## Search over strain along [111] under uniaxial stress for a target volume per atom in BaTiO3 (cubic perovskite)

We want to know the strain along [111] under uniaxial stress at which BaTiO3 (cubic perovskite) has a volume per atom of 12.48 Å³, to within 0.02 Å³. The runs below were done with LDA in SIESTA 5.4.2. Calculations are available only at the following settings: -3, -1.5, 0, +1.5 and +3 %.

A first calculation at 0 % yields 12.28 Å³.

Given that the value is too low and that stretching a crystal usually gives it more volume, the appropriate next setting is +1.5 %. It yields 12.38 Å³.

A straight line through the last two runs reaches the target at about +3.0 %. The nearest setting available is +3 %, which gives 12.49 Å³.

This is within the tolerance, so the search stops here.